The aim here is to find the thickness of a film with (110) faces at which the surface energy of TiRu (CsCl type) reaches 2.799 J/m², within 0.003 J/m². This is done with calculations using PET-MAD-S 1.6 in UPET. Only a fixed set of settings is available for the runs, namely 6.5, 8.6, 10.8 and 12.9 Å.

The search starts at 12.9 Å, where the result is 2.783 J/m². Since the first result was too low and it came from the setting at the very end of the range, the search had to move in the only direction left. This led to 8.6 Å, which gave 2.800 J/m². This is within the tolerance of the target, so the search ends here.